You wanted to know what pressure brings the volume per atom of HfTi3Si2Ge2 (Pm) to 15.08 Å³, give or take 0.03 Å³. I ran PBEsol calculations in Quantum ESPRESSO to find out. Bear in mind that the only settings available for runs are 0, 1.5, 3, 4.5 and 6 GPa.

Starting at 0 GPa, I obtained 15.65 Å³. Because pressure lowers the volume per atom, a value that is too high tells you which side of the range to search. I therefore went to 3 GPa and got 15.34 Å³. A straight line through the last two runs reaches the target at about 5.5 GPa. The nearest available setting is 6 GPa, which gave 15.07 Å³. That falls within the tolerance, so no further runs were needed.

The table below gathers all of those runs, in the order they were made.

| pressure (GPa) | volume per atom (Å³) |
|---|---|
| 0 | 15.65 |
| 3 | 15.34 |
| 6 | 15.07 |